Among 10 crystals that contain sulfur, we search for one whose formation energy is -0.6220 eV/atom within 0.0300 eV/atom. The candidates are calculated one by one with LDA, using CP2K. The table below lists the mean atomic mass of each candidate, which is already known.

<table>
<tr><th>candidate</th><th>mean atomic mass (u)</th></tr>
<tr><td>AlPS4 (P-42c)</td><td>31.03</td></tr>
<tr><td>Mg3ZnSe2S2 (C2)</td><td>45.04</td></tr>
<tr><td>Pb2SeS (P3m1)</td><td>131.36</td></tr>
<tr><td>Cu4HgSe2S3 (Cm)</td><td>70.89</td></tr>
<tr><td>MgS (NiAs type)</td><td>28.18</td></tr>
<tr><td>AlGa2In3Se3S3 (Cm)</td><td>70.33</td></tr>
<tr><td>Na2In3AgS6 (C2/m)</td><td>57.56</td></tr>
<tr><td>Cd2SnPbS4 (Cmmm)</td><td>84.87</td></tr>
<tr><td>Zn5TeSe2S2 (I-4m2)</td><td>67.66</td></tr>
<tr><td>MgZnHgS3 (P3m1)</td><td>64.41</td></tr>
</table>

In crystals that contain sulfur, as earlier results show, the formation energy is mostly higher when the mean atomic mass is higher. This served as our guide in the search. First we calculate MgS and obtain -1.4907 eV/atom. The last result falls short, so we go to Cu4HgSe2S3, where the mean atomic mass is higher (70.89 u). The calculation gives -0.2235 eV/atom. A straight-line estimate through the latest two results gives a mean atomic mass of about 57.46 u. Of the candidates not yet calculated, Na2In3AgS6 lies nearest, at 57.56 u, and yields -0.8508 eV/atom. The next candidate is chosen with a straight line through the last two results, which meets the target at a mean atomic mass of about 62.42 u. This is closest to MgZnHgS3 (64.41 u), which gives -0.8517 eV/atom. Here the result for MgZnHgS3 went against the trend in mean atomic mass, moving away from the target. We take this into account and continue. Since the value is too low, the next choice is AlGa2In3Se3S3, with a higher mean atomic mass of 70.33 u. Its result is -0.6078 eV/atom. This is the crystal we were looking for, so the search ends here.